We seek, among 16 crystals that contain cadmium, a crystal with a minimum direct gap of 4.2 eV. A deviation of 0.1 eV is accepted. Each candidate is calculated separately with HSE06@PBE, using GPAW. The crystal structures had been relaxed beforehand with PBE+D3(BJ).

The table gives the mean atomic mass of each candidate. These values are known in advance.

<table>
<tr><th>candidate</th><th>structure</th><th>mean atomic mass (u)</th></tr>
<tr><td>Cd3HgBr3Cl5</td><td>Cm</td><td>79.57</td></tr>
<tr><td>MgCdCl4</td><td>P2/m</td><td>46.42</td></tr>
<tr><td>CdIBr</td><td>P3m1</td><td>106.40</td></tr>
<tr><td>CdHgI2Br2</td><td>P-4m2</td><td>121.10</td></tr>
<tr><td>CdI2</td><td>P6_3mc</td><td>122.07</td></tr>
<tr><td>CaCdBr4</td><td>P2/m</td><td>78.68</td></tr>
<tr><td>CdI2</td><td>CdI2 type</td><td>122.07</td></tr>
<tr><td>CaCdCl4</td><td>C2/m</td><td>49.05</td></tr>
<tr><td>ZnCd2Br6</td><td>P-3m1</td><td>85.51</td></tr>
<tr><td>CdI2</td><td>R-3m</td><td>122.07</td></tr>
<tr><td>CdHgBr4</td><td>P-4m2</td><td>105.44</td></tr>
<tr><td>CdCl2</td><td>fluorite</td><td>61.10</td></tr>
<tr><td>CdHgBr4</td><td>C2/m</td><td>105.44</td></tr>
<tr><td>Cd2PI</td><td>P3m1</td><td>95.67</td></tr>
<tr><td>ZnCdI2Br2</td><td>Pmm2</td><td>98.57</td></tr>
<tr><td>CdBr2</td><td>R-3m</td><td>90.74</td></tr>
</table>

We draw on earlier results for crystals that contain cadmium. In these, a higher mean atomic mass usually comes with a smaller minimum direct gap. The search is guided accordingly.

First, CaCdCl4 is calculated. Its minimum direct gap is 5.1 eV. Too high. We move to a higher mean atomic mass and select CaCdBr4, with 78.68 u. There the value is 4.1 eV. The search is complete after two runs. This is the crystal sought.